Finding the pressure for a target band gap in NaLaZr2O6 (P4/mmm)

The task is to find the pressure that gives NaLaZr2O6 (P4/mmm) a band gap of 3.27 eV. The result may differ from the target by 0.01 eV. Each run uses PBE in VASP 6.6.1. Runs can be carried out at 0, 4, 8, 12 and 16 GPa and at no other settings.

The first run is at 0 GPa. It gives 3.16 eV. The first run was made at a setting at one end of the range, and its value was too low, so only settings on one side remain. The next run therefore uses 4 GPa, which gives 3.22 eV. By a linear estimate, the target lies at about 7.3 GPa. We take the nearest available setting, 8 GPa. The result is 3.26 eV. The result falls inside the tolerance. The search is complete.